Finding the share of B replaced by Ga that gives BP (zinc blende) a set volume per atom

PET-OMAD-S calculations in UPET 0.3.1 are used to find the share of B replaced by Ga at which BP (zinc blende) has a volume per atom of 17.6 Å³, to within 0.4 Å³. Calculations can be done at 0, 25, 50, 75 and 100 % only.

Starting at 0 %, the result is 11.5 Å³. The first run used a setting at one end of the available range, and its value came out too low. Only settings on one side remain, so the next run uses 25 %. It gives 13.5 Å³.

Drawing a straight line through the last two results gives about 76 %. 75 % is the nearest setting and yields 17.6 Å³. This is within the tolerance, so the search ends.